The question is which of the 11 crystals that contain germanium reaches a formation energy of −1.7901 eV/atom within 0.0800 eV/atom. Each candidate gets its own calculation with MACE-MPA-0 in MACE. The candidates and their volumes per atom from earlier calculations are listed in the table.

```
candidate      structure  volume per atom (Å³)
Ba4Ge2TeSe4S3         Pm                 32.42
Ge2SnTe3          P4/mmm                 28.97
Si2GeSnO8           Cmm2                  9.52
YPd2Ge2           I4/mmm                 18.45
GeCO4                 Cc                 13.11
Ba2GeTeSe2S           Pm                 33.49
GeSnO4           P-42_1m                 11.11
La2SiGeO7             Cm                 15.56
PdGe2               Cmce                 17.80
SiGeSn2O8            I-4                 10.41
GaGeSbS4           I-4m2                 21.88
```

The candidates are crystals that contain germanium. In earlier results for such crystals, a larger volume per atom mostly went with a higher formation energy. This rule guides the search.

The first candidate is Ge2SnTe3. Its formation energy comes out at −0.1516 eV/atom. The value is too high. So the next pick is GeCO4, whose volume per atom is smaller, at 13.11 Å³. It gives −1.3399 eV/atom. Since this exceeds the target, the search moves to a smaller volume per atom. Si2GeSnO8 has 9.52 Å³ and gives −2.2115 eV/atom. By a straight line through the last two results, the target lies near a volume per atom of 11.26 Å³. GeSnO4 comes closest among the rest (11.11 Å³) and gives −1.7670 eV/atom. This crystal matches the target. The search ends after four runs.